Finding the share of O replaced by Se that gives MgO (rock salt) the wanted mean nearest-neighbour distance

We want the share of O replaced by Se at which MgO (rock salt) has a mean nearest-neighbour distance of 2.6143 Å, within 0.0300 Å. The calculations for this are done with HSE06 in VASP. Only the settings 0, 25, 75 and 100 % can be used for the runs, so we have to pick from this list.

The calculation at 0 % comes first and gives 2.0995 Å. Here is what we know so far: the first run used the end of the range, and its value is too low. The remaining settings all lie on one side of it. Trying 25 % next, we get 2.3189 Å.

The linear estimate from the last two runs is about 59 %. The closest setting we can use is 75 %, which gives 2.6196 Å. We have hit the target of 2.6143 Å closely enough, so no more runs are needed. In total the search took three runs.